We are looking for a crystal with a volume per atom of 26.9 Å³, give or take 0.6 Å³, among 13 crystals that contain yttrium. Each candidate is calculated in turn with PET-MAD-S 1.6, using UPET 0.3.1.

Below, for each candidate, is its mean atomic mass, which is known beforehand.

| candidate | structure | mean atomic mass (u) |
|---|---|---|
| Y3AlO6 | R3 | 39.0 |
| Y2MgSb2 | P4/mbm | 89.1 |
| Y2CF | R-3m | 52.2 |
| Y5Si3Ge | P6_3/mcm | 66.8 |
| YN | P6_3/mmc | 51.5 |
| LiY6Al | P-6m2 | 70.9 |
| YH2 | fluorite | 30.3 |
| Y2ScInN4 | Cm | 49.2 |
| YIn3 | Cu3Au type | 108.3 |
| Cs2YAgCl6 | Fm-3m | 67.5 |
| YSc3Al2N6 | Pm | 30.1 |
| YAlAg2H8 | I-4 | 28.3 |
| YAlSi | Cmcm | 48.0 |

Previous results suggest that, for crystals that contain yttrium, the volume per atom is mostly larger where the mean atomic mass is higher. Candidates are picked with this in mind.

A first run on YH2 returns a volume per atom of 11.8 Å³. As the result is below the target, the next candidate should have a higher mean atomic mass. Y2MgSb2, at 89.1 u, comes out at 26.9 Å³. This is the crystal we were looking for, so the search stops here.